Among 11 crystals of the WC type, we look for one whose Debye temperature equals 397.79 K within 20.00 K. VASP calculates the Debye temperature at the r2SCAN level for one candidate at a time.

The following table gives the mean atomic mass of every candidate.

| candidate | mean atomic mass (u) |
|---|---|
| TaN | 97.48 |
| CdAu | 154.69 |
| NbC | 52.46 |
| NbN | 53.46 |
| WN | 98.92 |
| MoN | 54.98 |
| TaP | 105.96 |
| MoC | 53.98 |
| CdPd | 109.41 |
| CdAg | 110.14 |
| VN | 32.47 |

For crystals of the WC type, earlier results link a higher mean atomic mass to a lower Debye temperature in most cases, and the search follows this trend.

We start with NbN, which gives 783.94 K. To bring the value down, we pick a crystal with a higher mean atomic mass, TaP at 105.96 u. It gives 453.35 K. A linear estimate places the target at about 114.78 u in mean atomic mass, so we run CdAg, whose mean atomic mass of 110.14 u is nearest. The result is 196.00 K. Below target. Next comes CdPd, with a lower mean atomic mass (109.41 u), and the result is 227.15 K. After four runs, the search stops with no hit. The rule that guides it points to a mean atomic mass from 105.96 u to 109.41 u, and the remaining candidates all lie outside that window. TaP comes closest, with 453.35 K.